### Li2Se (antifluorite): finding the strain along [001] under uniaxial stress for a given uniaxial stress

The task is to find the strain along [001] under uniaxial stress at which Li2Se (antifluorite) has a uniaxial stress of 1.00 GPa, within 0.10 GPa. The runs use r2SCAN in VASP. The calculations can be done at -1.6, -0.8, +0.8 and +1.6 % and at no other setting.

A first calculation at -1.6 % yields -1.02 GPa.

Because more stretching needs more tensile stress and the current value is too low, the next setting to try is +0.8 %. This yields 0.51 GPa.

By a linear estimate the target lies near +1.57 %. The nearest setting available is +1.6 %. Result: 1.01 GPa.

That meets the tolerance, and the search stops after three runs.